**Screening crystals that contain arsenic for a target value of the Young's modulus**

Using PET-OMat-S in UPET, the Young's modulus is calculated for one candidate after another, in order to find which of 11 crystals that contain arsenic reaches 69.6 GPa within 3.0 GPa. Earlier calculations provide the mean nearest-neighbour distance for every candidate, as shown below.

```
candidate,structure,mean nearest-neighbour distance (Å)
Be2GeSnAs4,I-4,2.344
BaFe2AsP,I4mm,2.462
GaIn7Sb7As,R3m,2.802
Ga3In2SbAs4,Cm,2.544
BeSiAs2,I-42d,2.297
Ca2Hg2SbAs,P4mm,2.854
NaMnAs,P4/nmm,2.633
Al4As3P,Cm,2.435
In3B2As5,R3m,2.351
CaCoNiAs2,I-4m2,2.510
AlGa3Sb2As2,Pm,2.536
```

Among crystals that contain arsenic, the Young's modulus has in earlier results mostly fallen as the mean nearest-neighbour distance rises, and the search is guided accordingly. Starting with AlGa3Sb2As2, the calculated Young's modulus is 82.2 GPa. Since the value is too high, a candidate with a larger mean nearest-neighbour distance is chosen, namely NaMnAs (2.633 Å). The calculation gives 66.7 GPa. The result matches the target of 69.6 GPa within the tolerance, so this crystal is the one looked for, found after two runs.